At which pressure does the volume per atom of TaCoRhRu (Pmmm) reach 13.59 Å³, to within 0.02 Å³? Calculations with PBE in SIESTA 5.4.2 can answer that. The calculations can only be run at a fixed set of settings: 0, 2.5, 5 and 7.5 GPa.

The search opens at 5 GPa, with a result of 13.71 Å³.

It is well established that pressure lowers the volume per atom. Given that the current value is too high, 7.5 GPa is the natural next choice, and it yields 13.59 Å³. That meets the target within the tolerance, so no further runs are needed.